Locating the strain along [010] under uniaxial stress that gives TiNbW2O8 (Pmmm) a chosen density

The aim is to find the strain along [010] under uniaxial stress at which the density of TiNbW2O8 (Pmmm) reaches 7.89 g/cm³, to within 0.01 g/cm³. Calculations with PBEsol in GPAW 26.7.0 are used for this. No settings other than 0, +1, +2 and +3 % are available for calculation.

A first run at 0 % yields 7.98 g/cm³.

Current value: too high. As stretching a crystal usually lowers its density, the search turns to +1 %, which returns 7.93 g/cm³.

A straight line through the last two runs reaches the target at about +1.8 %. The nearest available setting is +2 %, which gives 7.89 g/cm³.

The search ends at +2 %: 7.89 g/cm³, within tolerance, after three runs.